**Finding the share of O replaced by N that gives Mg2ZrO4 (I-42d) a chosen lattice parameter c**

The task: find the share of O replaced by N at which Mg2ZrO4 (I-42d) has a lattice parameter c of 7.202 Å, within 0.003 Å. We calculate with r2SCAN in the unnamed plane-wave code. Here the calculation accepts only a few settings, namely 0, 3.12, 6.25 and 12.5 %.

Our first setting is 6.25 %. It gives 7.217 Å. The value lies above the target. A single run gives no direction, so we add a second run at 12.5 %, which gives 7.245 Å. A linear estimate from the last two runs points to about 2.9 %. We run at 3.12 %, the closest setting we have, and get 7.201 Å. The run at 3.12 % yields 7.201 Å and so meets the target of 7.202 Å.